**Screening crystals that contain germanium for a target minimum direct gap**

Which of 11 crystals that contain germanium has a minimum direct gap of 7.0 eV, within 0.2 eV? The minimum direct gap is calculated with PBE0@PBE in GPAW, one candidate at a time. The calculations use structures relaxed previously with r2SCAN. The table gives the known mean atomic mass of every candidate.

\begin{tabular}{lr}
\hline
candidate & mean atomic mass (u) \\
\hline
BeGeAs2 (I-42d) & 57.9 \\
MgHfCdGeO6 (R3) & 48.4 \\
Ge6TeSe5 (Cm) & 79.9 \\
CsRbGe2Br6 (Pm) & 84.3 \\
Cd2GeSn2O8 (C2/m) & 51.0 \\
Si11Ge (Pmm2) & 31.8 \\
Mg2HfGeO6 (R3) & 39.6 \\
ZrGe2O6 (C222) & 36.9 \\
SiGe (Ama2) & 50.4 \\
Si3GeO8 (Pmmm) & 23.7 \\
SiGeO4 (I4\_1md) & 27.5 \\
\hline
\end{tabular}

Earlier results for crystals that contain germanium show that those with a higher mean atomic mass mostly have a smaller minimum direct gap. This guides the choice of candidates.

1. The calculation for Si11Ge, the first candidate, yields 1.9 eV.
2. Below the target. Next is Si3GeO8, whose mean atomic mass is lower at 23.7 u, with a result of 6.9 eV.

That is the crystal sought. Search complete after two runs.